The minimum direct gap of crystals of space group Cm that contain arsenic and the search for a match

The search covers 14 crystals of space group Cm that contain arsenic. The goal is a minimum direct gap of 1.332 eV, within 0.060 eV. One by one, candidates get an SCAN calculation in VASP. These calculations start from structures that were already relaxed with r2SCAN. The mean atomic mass of every candidate is already known. The table lists it.

```
candidate    mean atomic mass (u)
Al6AsN5                     25.57
AlGaAsP                     50.65
AlIn2AsP2                   65.58
AlInAsP                     61.92
AlIn3As4                    83.89
Al6Sb5As                    70.47
Al6SbAs3P2                  47.53
Al3InSb3As                  79.50
AlGa2In3As6                 80.03
AlGa2SbAs2                  73.01
Al6AsP5                     32.64
Al2In4SbAs5                 84.13
B6AsN5                      17.48
Ge2As2Te4S                  93.06
```

Earlier results for crystals of space group Cm that contain arsenic show a pattern. Those with a higher mean atomic mass mostly have a smaller minimum direct gap. This guides the choice of the next candidate.

AlGaAsP comes first. It gives 1.820 eV. To bring the value down, we need a higher mean atomic mass. Al6Sb5As has 70.47 u and gives 1.355 eV. This crystal is the one that was sought, and the search stops.